The task is set for SiC (P6_3mc). At which pressure does its mean nearest-neighbour distance come to 1.854 Å, within 0.001 Å? Calculations with PBEsol in Quantum ESPRESSO 7.5 are used to answer this. No settings other than 0, 4, 8 and 12 GPa can be used for the runs.

The starting point is 4 GPa. There, 1.873 Å is found. The present value is too high. The side to search is set by a known relation: pressure usually brings the atoms closer together. Accordingly 12 GPa is used. It yields 1.854 Å. The result is close enough to 1.854 Å, and the search is complete.